## Searching crystals that contain niobium for a target effective hole mass

This search covers 15 crystals that contain niobium. The goal is an effective hole mass of 1.716 mₑ within 0.080 mₑ, and candidates are calculated one after another using PBE in VASP.

Earlier calculations give the following values of band gap for the candidates:

| candidate | band gap (eV) |
|---|---|
| NbBiO4 (P-4m2) | 0.532 |
| NbGaPb2O6 (P4/mmm) | 1.286 |
| ScNbO4 (Cmmm) | 2.107 |
| K2NaNb3S9 (P3m1) | 0.506 |
| Li2Nb2PbO7 (I4/mmm) | 1.565 |
| Sr3CaNb2O9 (P-3m1) | 2.936 |
| CaNb2Sn3O9 (P-3m1) | 2.130 |
| TaNbN2 (Pc) | 0.483 |
| TaNbH2O6 (C2/c) | 3.670 |
| Li2NbVO6 (R3) | 2.568 |
| La2YNbO7 (Ama2) | 2.993 |
| Li4TaNb3Ge4O20 (Pm) | 3.503 |
| Ba2LaNbS6 (C2/m) | 0.783 |
| TaNbAg2S6 (Pmc2_1) | 0.459 |
| Nb2Pb4O9 (P-3m1) | 2.426 |

In earlier results for crystals that contain niobium, candidates with a larger band gap mostly showed a larger effective hole mass. That trend guides the selection here.

The calculation for Ba2LaNbS6, our first candidate, returns 1.436 mₑ. That is below the target, so the next candidate should have a larger band gap: NbGaPb2O6, whose band gap is 1.286 eV. It gives 0.510 mₑ. The result for NbGaPb2O6 moved away from the target, against the rule of thumb, so band gap is not all that counts. The search continues. To bring the value up toward the target, we try a larger band gap. La2YNbO7, at 2.993 eV, gives 1.764 mₑ. That result is within the tolerance, so this crystal is the one sought.